Mean nearest-neighbour distance of MgGeO3 (R32) as a function of biaxial strain in the (11-20) plane

This section describes a search for the biaxial strain in the (11-20) plane that brings the mean nearest-neighbour distance of MgGeO3 (R32) to 1.922 Å, within a tolerance of 0.002 Å. All runs used r2SCAN in VASP 6.6.1. The setting can take only the values -1.6, -0.8, 0, +0.8 and +1.6 %, and no other values were available for the calculations.

Starting at 0 %, we obtain 1.927 Å.

Our value is too high. We know that stretching a crystal usually moves its atoms apart, so the next setting to try is −0.8 %, and it yields 1.918 Å.

No available setting meets the tolerance. The results for −0.8 % and 0 %, which are neighbours, bracket the target of 1.922 Å, and of the two, −0.8 % comes closest with 1.918 Å. Linear interpolation puts the target at about −0.44 %.